**The strain normal to the plane of K2CdSe2O6 (R-3m) as a function of biaxial strain in the (0001) plane**

The target is a strain normal to the plane of -0.357 % for K2CdSe2O6 (R-3m), within 0.070 %. We calculate with PBEsol in SIESTA 5.4.2 to locate the biaxial strain in the (0001) plane that gives it. Runs are available at -1, -0.5, +0.5 and +1 % and at no other setting.

The first run, at +1 %, gives -0.659 %. It is known that a crystal that is stretched in a plane usually gets thinner across it. As the present result is too low, the search continues with +0.5 % and finds -0.328 %. That meets the target of -0.357 % within the tolerance, and the search stops after two runs. Between the runs, the value would reach exactly -0.357 % at about +0.544 %.